We looked for a crystal among 15 crystals of space group P3m1 that contain nitrogen whose minimum optical phonon frequency is 85 cm⁻¹, within 4 cm⁻¹, calculating one candidate at a time using PET-OMAD-S in UPET. Below, each candidate is listed with its volume per atom as found in earlier calculations.

| candidate | volume per atom (Å³) |
|---|---|
| In6AsPN4 | 18.776 |
| Al3Ga2BN6 | 10.053 |
| YAl3Ga2N6 | 11.878 |
| GaB2PN2 | 9.674 |
| Ta2Nb2CN | 13.467 |
| TaVN | 11.740 |
| Hf2TiC2N | 11.239 |
| Ga2InN3 | 12.727 |
| Al4Ga2As5N | 20.817 |
| Al3In3PN5 | 14.029 |
| TiMoCN | 10.004 |
| Nb2WCN2 | 10.588 |
| Al4Ga2P5N | 18.789 |
| AlInBN3 | 10.479 |
| YInN2 | 16.578 |

Within crystals of space group P3m1 that contain nitrogen, the volume per atom and the minimum optical phonon frequency have mostly moved in opposite directions in earlier results: a larger volume per atom, a lower minimum optical phonon frequency. That helps decide where to look. First in line is Al3In3PN5. Its minimum optical phonon frequency is 33 cm⁻¹. Too low, so we looked for a smaller volume per atom. The choice is TiMoCN, whose volume per atom is 10.004 Å³, and the result is 116 cm⁻¹. A straight line through the last two results puts the target at a volume per atom of about 11.507 Å³. Of the crystals left, TaVN comes nearest (11.740 Å³), and it gives 136 cm⁻¹. Here TaVN moved the result away from the target, against expectation from the rule of thumb. The volume per atom alone does not settle it, and we go on. Since the value is too high, the next candidate should have a larger volume per atom. That is Ta2Nb2CN, at 13.467 Å³, and it yields 52 cm⁻¹. The last two results, joined by a straight line, suggest a volume per atom of about 12.789 Å³. The nearest candidate still available is Ga2InN3 at 12.727 Å³. It gives 82 cm⁻¹. The search is finished: this is the crystal that was sought, found after five runs.